Finding the biaxial strain in the (100) plane that gives Al3Ga2P4N (Cm) a chosen mean nearest-neighbour distance

In this search, the setting that changes is the biaxial strain in the (100) plane, and the goal is a mean nearest-neighbour distance of 2.1769 Å for Al3Ga2P4N (Cm), within 0.0007 Å. All runs use PET-OMAD-S in UPET. Only the following settings can be computed: -1.5, -1, -0.5 and 0 %.

The search opens at 0 %, with a result of 2.1858 Å. It is known that stretching a crystal usually moves its atoms apart. Because the result obtained so far is too high, the next run uses -1 %, and it yields 2.1767 Å.

The target of 2.1769 Å has now been reached closely enough, and the search finishes after two runs. The runs also allow an interpolated estimate: exactly 2.1769 Å at about -0.978 %.